Which of the crystals that contain tin has the wanted band gap

We search 14 crystals that contain tin for one with a band gap of 1.145 eV, within 0.090 eV. Each candidate is calculated separately with PBE+D3(BJ) in VASP 6.6.1. Geometries were taken from an earlier relaxation with PBEsol. We already have the mean atomic mass for each crystal, listed below.

```
candidate         mean atomic mass (u)
Ge2SnN4 (Pm)                      45.7
SiSn9 (R3m)                      109.6
SiGeSn2O8 (Pmmm)                  38.8
Sn3PbO8 (Cmmm)                    57.6
CuAuSn8 (C222)                   121.0
Cd2SnO4 (Pbam)                    58.2
MgSnN2 (R3m)                      42.8
Ba2Sn (Pnma)                     131.1
SnSiO4 (C222_1)                   35.1
Sn9Pb (C2)                       127.6
Mg2SiSnN4 (I-4)                   31.4
GeSnSeS3 (P1)                     61.1
CdSn5O6 (Cm)                      66.8
Mg2GeSnO6 (Cm)                    33.6
```

Earlier results for crystals that contain tin show that a higher mean atomic mass mostly goes with a smaller band gap. This guides the choice.

The first candidate is CuAuSn8. Its band gap comes out as 0.000 eV. The value is below the target. We move to a lower mean atomic mass and try CdSn5O6 (66.8 u), which gives 0.457 eV. Since the result is too low, the next candidate has a lower mean atomic mass: SiGeSn2O8, at 38.8 u, giving 1.114 eV. This crystal fits, and the search is done after three runs.